# Search over isotropic strain for the shortest interatomic distance of AgI (zinc blende)

For AgI (zinc blende), the isotropic strain giving a shortest interatomic distance of 2.86 Å, within 0.01 Å, was sought. The runs used PBEsol in the unnamed plane-wave code. Runs were available for -4.8, -1.16, 0 and +2.37 %, and only for these.

The run at 0 % came first and yielded 2.79 Å. The value so far was too low. Because stretching the lattice lengthens the bonds, the next run used +2.37 %, which gave 2.86 Å. With this the target of 2.86 Å was met within the tolerance, and the search stopped.